**Target density of ZrRe2 (P6_3/mmc) and the share of Zr replaced by Ti that yields it**

This section determines the share of Zr replaced by Ti that gives ZrRe2 (P6_3/mmc) a density of 14.466 g/cm³, within 0.020 g/cm³, from r2SCAN calculations in the unnamed plane-wave code. The available settings are limited to 0, 25, 50, 75 and 100 %.

A first run at 0 % gives a value of 14.776 g/cm³.

Since the first run starts from the edge of the range and gives too high a value, the search can only move one way. The run with 25 % follows and gives 14.687 g/cm³.

We extend the step to 50 %, since the last change is in the right direction but insufficient. The result is 14.597 g/cm³.

From a straight line through the two most recent runs, the target lies at roughly 86 %. At 75 %, the closest available setting, we find 14.512 g/cm³.

A straight line through the last two runs reaches the target at about 89 %. The nearest available setting is 100 %, which gives 14.429 g/cm³.

The search ends without a match. The neighbouring settings 75 % and 100 % bracket the target of 14.466 g/cm³, yet both results lie outside the tolerance. 100 % comes closest, at 14.429 g/cm³, and a straight line between the two results crosses the target near 89 %.